The objective is a strain normal to the plane of 0.50 % for ZrSiGe2O8 (Cmmm), to within 0.10 %, by adjusting the biaxial strain in the (001) plane. Each run is a PBEsol calculation in VASP 6.6.1. Calculations are available only at the following settings: -1.6, -0.8, +0.8 and +1.6 %.

The starting point is +1.6 %. The result there is −0.92 %.

The value so far is too low. Since a crystal that is stretched in a plane usually gets thinner across it, the next run uses +0.8 %, which gives −0.47 %.

From a straight line through the previous two points, the target should be reached at roughly −0.92 %. The next run, at −0.8 %, gives 0.51 %.

The result agrees with the target of 0.50 % within the tolerance, so no further runs are needed.